**MoTeSe (Pm): finding the biaxial strain in the (001) plane that gives the wanted volume per atom**

Here we look for a biaxial strain in the (001) plane that brings the volume per atom of MoTeSe (Pm) to 23.202 Å³. The tolerance is 0.010 Å³. The runs use rev-vdW-DF2 in Quantum ESPRESSO. The calculations can be done at -1.5, -1, -0.5 and 0 %. No other settings are available.

The first try is at 0 %, and it gives 23.361 Å³. With the value too high, we look to what we know: stretching a crystal usually gives it more volume. This points to −1 %, which gives 23.208 Å³. Good, that is within the tolerance. No more runs are needed.